This search looked for a crystal among 15 films that contain platinum with a work function of 4.424 eV, within 0.090 eV. The work function was computed one candidate at a time, with PBEsol in SIESTA.

From earlier calculations, the mean nearest-neighbour distance of every candidate was already known. These values are listed below.

| candidate | crystal structure | film | mean nearest-neighbour distance (Å) |
|---|---|---|---|
| YPt(001) | Pnma | 11.0 Å | 2.8009 |
| Pd2Pt(001) | I4/mmm | 11.9 Å | 2.7279 |
| PdPtSi(100) | I-4m2 | 4.0 Å | 2.4189 |
| Ni2PtSn(110) | – | 8 Å, Sn at the surface | 2.5746 |
| VNiPt(001) | C2/c | 4.3 Å | 2.4243 |
| PtRh(11-20) | R-3m | 5.4 Å | 2.6061 |
| NiPtSi2(110) | P4mm | 4.6 Å | 2.3416 |
| TiPtSi2(100) | Pmn2_1 | 8.0 Å | 2.5013 |
| In2Pt(111) | antifluorite | 11.2 Å | 2.7510 |
| BaPt(11-20) | NiAs type | 10.0 Å | 2.8554 |
| PtSn4(110) | Ccce | 8.4 Å | 2.7103 |
| NiPt2Te3(100) | – | 8 Å, Te at the surface | 2.5145 |
| NiPtGe2(010) | P2_1/m | 5.4 Å | 2.3686 |
| Pt2SiSn(100) | Pmn2_1 | 7.2 Å | 2.4484 |
| FeNi2Pt(110) | Pmmm | 6.3 Å | 2.4793 |

For films that contain platinum, earlier results had shown that a larger mean nearest-neighbour distance mostly went with a smaller work function. The next candidate was chosen with this in mind.

The first candidate was BaPt(11-20), with a calculated work function of 1.347 eV.

To bring the value up, a candidate with a smaller mean nearest-neighbour distance was needed. The choice was NiPtGe2(010), at 2.3686 Å, and its result was 4.552 eV.

The last two results, joined by a straight line, pointed to a mean nearest-neighbour distance of about 2.3880 Å. The next candidate was therefore PdPtSi(100), with 2.4189 Å, and it gave 5.192 eV.

The result for PdPtSi(100) did not follow the rule of thumb and moved away from the target. Other factors besides the mean nearest-neighbour distance must have played a part, and the search went on. Since the result was above the target, I moved to a larger mean nearest-neighbour distance and took NiPt2Te3(100) (2.5145 Å). This gave 4.683 eV.

A linear estimate based on the last two results gave a mean nearest-neighbour distance of about 2.5631 Å. The closest remaining candidate, Ni2PtSn(110) at 2.5746 Å, gave 4.337 eV.

Since this was close enough to 4.424 eV, this crystal was the one looked for and the search ended after five runs.